Which of 13 crystals of space group Cmmm has a density of 9.117 g/cm³, within 0.300 g/cm³? We calculate the density one candidate at a time with PBEsol in Quantum ESPRESSO 7.5.

We list the known mean atomic mass for each candidate here.

```
candidate  mean atomic mass (u)
W2SiGeO8                   49.7
K2PtI2Br2                  98.1
Fe2PdPt                   103.3
FeCuF4                     32.6
KLiTa2O6                   50.4
TiAl2W                     71.4
HfTiSi2                    70.6
NaCoF4                     26.3
IrRu                      146.6
AlGaIn2N4                  47.8
FeNi3                      58.0
VW3O8                      60.9
NbMnO4                     35.3
```

In earlier results for crystals of space group Cmmm, candidates with a higher mean atomic mass were mostly those with a higher density. This informs which one we try next.

Our first calculation, for VW3O8, yields 9.442 g/cm³.

The result is above the target. Next is KLiTa2O6, with a lower mean atomic mass of 50.4 u, giving 6.803 g/cm³.

Fitting a straight line to the last two results gives a mean atomic mass near 59.6 u. Running FeNi3, at 58.0 u, yields 9.082 g/cm³.

The search ends here, since this crystal is the one that matches 9.117 g/cm³.